Which of 9 crystals that contain indium has an effective hole mass of 0.493 mₑ, within 0.020 mₑ? The effective hole mass is calculated for one candidate at a time, with WC in GPAW. Before these calculations, all structures were relaxed with PBEsol. Earlier calculations give the band gap for every candidate, as shown in the table.

| candidate | structure | band gap (eV) |
|---|---|---|
| ScInO3 | R32 | 2.8 |
| In2Te5 | I4/m | 0.7 |
| Al2GaInN4 | P-42m | 1.9 |
| LiIn3P2Te2 | P-4m2 | 0.7 |
| Al2GaIn2P5 | Cm | 1.4 |
| In5AsP4 | I-4 | 0.3 |
| AlGaInAs3 | P1 | 0.6 |
| AlGaInP3 | Cm | 1.5 |
| GaIn2P3 | I-4m2 | 0.8 |

For crystals that contain indium, earlier results suggest that the band gap and the effective hole mass tend to rise together. Candidates with a larger band gap are therefore expected to have a larger effective hole mass.

We start with Al2GaIn2P5, which gives 0.252 mₑ. This is too low, so a crystal with a larger band gap is tried next: Al2GaInN4, whose band gap is 1.9 eV. It gives 0.487 mₑ. With this result, the search has found its crystal after two runs.